At which pressure does the minimum direct gap of Sc2SiGeO7 (Cm) come to 5.07 eV, to within 0.02 eV? Calculations with revTPSS in VASP are used to find out. Structures were taken from a prior relaxation with PBE. Runs are limited to 0, 4, 8 and 12 GPa.

A first calculation at 0 GPa yields 4.74 eV.

Because the first run was made at an end setting and gave a value below the target, the search can continue on one side only. The next run uses 4 GPa and gives 4.90 eV.

A linear estimate from the last two points puts the target near 8.2 GPa. The run at 8 GPa, the closest available setting, gives 5.06 eV.

The result is within the tolerance, so no further runs are needed. Total: three runs.